Finding a crystal with a set density among crystals of space group I4mm

The aim is to find, among 12 crystals of space group I4mm, a crystal with a density of 6.3 g/cm³, to within 0.2 g/cm³. Each candidate is calculated in turn with MACE-MPA-0 in MACE. Below, I list the known mean atomic mass of every candidate.

```
candidate,mean atomic mass (u)
Sr2Mg3InAg2,72.34
Hf2TiC2N,73.81
TiAlRu,58.64
CaYGaO4,37.53
CoNiRuSi6,43.02
Ca3HfTiO7,38.22
Ca4SbAsO,53.28
Ca4BiAsO,65.74
ZrHfPb3O7,83.61
BaNi2AsP,72.12
ZrTi2N2O,38.50
Al6Ni2PtRh2Ir,72.70
```

Earlier results for crystals of space group I4mm show that those with a higher mean atomic mass mostly have a higher density. I use this to guide the choice.

First, Hf2TiC2N: 10.6 g/cm³. Above the target, so the next candidate should have a lower mean atomic mass. CoNiRuSi6, at 43.02 u, gives 5.2 g/cm³. A linear estimate places the target at about 49.29 u in mean atomic mass. Among the remaining crystals, Ca4SbAsO (53.28 u) is nearest. Its result is 3.5 g/cm³. For Ca4SbAsO, the value went the wrong way, which shows that the mean atomic mass is only part of the picture. Since the value falls short, I move to a higher mean atomic mass and choose Al6Ni2PtRh2Ir (72.70 u). The result is 9.1 g/cm³. From a straight line through the two latest results, the target lies near a mean atomic mass of 62.99 u. Ca4BiAsO, with 65.74 u, is closest and gives 4.3 g/cm³. The linear estimate from the last two runs is a mean atomic mass near 68.64 u. The closest remaining candidate is BaNi2AsP, at 72.12 u. It gives 6.2 g/cm³. This is the crystal I was looking for, so the search ends here.